**Strain along [0001] under uniaxial stress and the density of GaAlAs2 (R3m)**

This section asks one question. What strain along [0001] under uniaxial stress gives GaAlAs2 (R3m) a density of 4.331 g/cm³, within 0.005 g/cm³? Runs with PBE in VASP settle it. The calculations can be done at 0, +1.2, +2.4 and +3.6 % only.

The first run, at +2.4 %, gives 4.262 g/cm³. A value that is too low calls for a change of setting. Since stretching a crystal usually lowers its density, the change went toward +1.2 %. This gave 4.295 g/cm³.

A linear estimate from the last two runs points to about -0.1 %. We run the closest setting, 0 %, and get 4.328 g/cm³. This is within the tolerance, and the search ends.